# Screening crystals that contain scandium for a given longitudinal speed of sound

This section describes how I searched 12 crystals that contain scandium for a longitudinal speed of sound of 8.87 km/s (within 0.20 km/s), computing the longitudinal speed of sound for each candidate in turn with PET-OMat-S+D3(BJ) in UPET 0.3.1.

From earlier calculations, I have the following values of volume per atom for the candidates.

```
candidate,structure,volume per atom (Å³)
Sc3Ga2InN6,C2,10.991
ScAlInN3,C2/m,10.688
ScHO2,Pa-3,8.836
ScAlGaN3,Imm2,9.741
ScZnCdCuS4,I-4,21.250
YScIn2N4,P4mm,12.827
YScIn2N4,R3m,12.744
YScInN3,Cmcm,12.832
Sc6Ga2InN9,P-31m,11.042
ScCd2CuS4,I-42m,22.659
Y2ScInN4,Cmme,13.245
LaScB2S6,R-3,21.500
```

Earlier results for crystals that contain scandium show that those with a larger volume per atom mostly have a lower longitudinal speed of sound. I used this to guide the choice of the next candidate.

The longitudinal speed of sound of YScIn2N4 (R3m), the first candidate, is 6.73 km/s. Since the result falls short of the target, the next candidate has a smaller volume per atom. I took ScHO2 (8.836 Å³) and obtained 8.81 km/s. That is within the tolerance of the target, and I stopped the search at this crystal.